**Finding the strain along [0001] under uniaxial stress at which CaSnO3 (R-3) reaches a target volume per atom**

The question: at which strain along [0001] under uniaxial stress does the volume per atom of CaSnO3 (R-3) reach 13.444 Å³, within 0.005 Å³? We answer it with rigid-ion Morse calculations in LAMMPS 22 Jul 2025. Only -0.5, 0, +0.5 and +1 % can be used as settings.

Starting at 0 % gives 13.373 Å³. We try +1 % next, because the value is too low and stretching a crystal usually gives it more volume. The run gives 13.442 Å³. This is within the tolerance. The search ends after two runs.